For Ga2In2Se3S (P3m1), we look for the pressure that brings the lattice parameter a to 3.8432 Å, allowing a tolerance of 0.0020 Å. Each run is a calculation with PBE+D3(BJ) in GPAW 26.7.0. It is worth stating the constraint explicitly: the only settings available for runs are 0, 0.5, 1 and 2 GPa.

We begin at 0 GPa and obtain 3.8556 Å.

The value so far is too high. Since pressure usually shortens the lattice parameters, the next setting should lie on the side this indicates, and so we take 1 GPa, which gives 3.8303 Å.

If we draw a straight line through the last two points, it meets the target near 0.49 GPa. We take 0.5 GPa, the closest setting we have, and obtain 3.8427 Å.

That lies within the tolerance of the target, so the search ends here.